# Search over biaxial strain in the (001) plane for a target mean nearest-neighbour distance of NbAlCoRu (P4mm)

For NbAlCoRu (P4mm), the biaxial strain in the (001) plane is varied until the mean nearest-neighbour distance comes to 2.559 Å within 0.001 Å. Method: PBEsol, program: GPAW. Only the settings -2.4, -1.6, -0.8 and 0 % are available for calculation.

At -1.6 %, 2.567 Å is obtained. The value so far is too high. Since stretching a crystal usually moves its atoms apart, the next setting was taken on the side this indicates: -2.4 %, which gave 2.559 Å. This falls within the tolerance, so no further settings were tried.